### Tuning the density of WMoTe2Se2 (P3m1) by biaxial strain in the (0001) plane

For WMoTe2Se2 (P3m1), the density should reach 8.982 g/cm³, give or take 0.010 g/cm³. The setting varied is the biaxial strain in the (0001) plane, and each run uses PBE+D3(BJ) in VASP 6.6.1. Runs are available only at the following settings: -1.5, -1, -0.5 and 0 %.

The first run, at -1 %, gives 8.912 g/cm³. So far the result is too low. It is known that stretching a crystal usually lowers its density, which points the search toward -1.5 %. That run gives 8.983 g/cm³.

That is within the tolerance, so the search ends here. To hit 8.982 g/cm³ exactly, interpolation between the runs gives a setting of about -1.493 %.